The search covers 17 crystals of space group P3m1 that contain phosphorus. The goal is a volume per atom of 12.8 Å³, within 0.4 Å³. One by one, candidates get a PBE calculation in the unnamed code. The mean atomic mass of every candidate is already known. The table lists it.

| candidate | mean atomic mass (u) |
|---|---|
| Ga4AsP3 | 55.84 |
| B2P3 | 22.91 |
| Al2BP3 | 26.28 |
| AlB5P6 | 22.24 |
| Al5BP6 | 27.63 |
| Al3BP4 | 26.96 |
| Ga3P | 60.04 |
| BP2 | 24.25 |
| Ga3As2P | 65.00 |
| Al2GaP3 | 36.10 |
| ScB2P3 | 26.58 |
| Al4B3P | 21.42 |
| Ga2InP3 | 57.86 |
| In2BiP | 117.40 |
| Al4BSbP2 | 37.81 |
| Ga3AsP2 | 57.67 |
| B5P | 14.17 |

For crystals of space group P3m1 that contain phosphorus, earlier results point one way. When the mean atomic mass is higher, the volume per atom is mostly larger too. That helps decide which candidate to try.

We start with ScB2P3. The result is 13.7 Å³. The result is above the target. We turn to a crystal with a lower mean atomic mass: AlB5P6, at 22.24 u. Its result is 13.0 Å³. This crystal is the one that was sought, and the search stops.